Using r2SCAN in GPAW, candidates from 12 films with (111) faces are calculated one after the other until one has an electron affinity within 0.200 eV of 3.645 eV. From earlier runs, the band gap of each candidate is as follows.

| candidate | crystal structure | film | band gap (eV) |
|---|---|---|---|
| BaCl2(111) | fluorite | 8.4 Å | 6.10 |
| K2Te(111) | antifluorite | 14.3 Å | 2.57 |
| Cs2TeI6(111) | Fm-3m | 20.1 Å | 1.70 |
| SrF2(111) | fluorite | 9.9 Å | 7.20 |
| Sn(111) | diamond | 7.6 Å, H-capped | 0.52 |
| Mg3P2(111) | Pn-3m | 13.8 Å | 1.68 |
| Mg2Ge(111) | antifluorite | 14.7 Å | 0.72 |
| Cs2SnI6(111) | Fm-3m | 20.0 Å | 0.61 |
| CaF2(111) | – | 9 Å, F at the surface | 7.57 |
| Si(111) | diamond | 12.6 Å, H-capped | 1.19 |
| Rb2SnBr6(111) | Fm-3m | 18.4 Å | 1.83 |
| Cs2SnCl6(111) | Fm-3m | 6.0 Å | 3.52 |

Within films with (111) faces, earlier results mostly pair a larger band gap with a smaller electron affinity. The selection follows this.

Rb2SnBr6(111) is calculated first and gives 4.799 eV. The result lies above the target, so the search moves to a larger band gap. Cs2SnCl6(111), at 3.52 eV, gives 3.606 eV. Found it. This crystal meets the tolerance after two runs.